## Determination of the biaxial strain in the (100) plane at which ZrHf3S8 (C2/m) attains a target density

The question addressed was at which biaxial strain in the (100) plane the density of ZrHf3S8 (C2/m) attains 5.41 g/cm³, within 0.02 g/cm³. It was answered by PBE+D3(BJ) calculations performed with VASP 6.6.1. Only the settings -1.5, 0, +1.5 and +3 % can be used for the runs.

Initially, 0 % was used, and 5.66 g/cm³ was obtained. A value that is too high has been obtained up to this point. Since stretching a crystal usually lowers its density, the setting +1.5 % is selected next, and the result is 5.53 g/cm³. A straight line through the last two runs reaches the target at about +2.9 %. The nearest available setting, +3 %, was used next and gave 5.41 g/cm³. The target of 5.41 g/cm³ is thus met within the tolerance, and the search is ended after three runs.